Which pressure gives Ni2AsI (R3m) the wanted lattice parameter a

Runs with rev-vdW-DF2 in VASP are used to locate the pressure at which the lattice parameter a of Ni2AsI (R3m) equals 3.7045 Å, within 0.0010 Å. Available settings for the runs: 0, 0.5, 1 and 1.5 GPa. No other values can be run.

Initial setting 1.5 GPa. Result: 3.6808 Å.

The value is too low. Pressure usually shortens the lattice parameters, so the search moves to 1 GPa, which gives 3.6886 Å.

From a linear estimate through the last two points, the target lies at about -0.02 GPa. The nearest setting available is 0 GPa, which gives 3.7051 Å.

That meets the target 3.7045 Å within tolerance. Search stopped after three runs.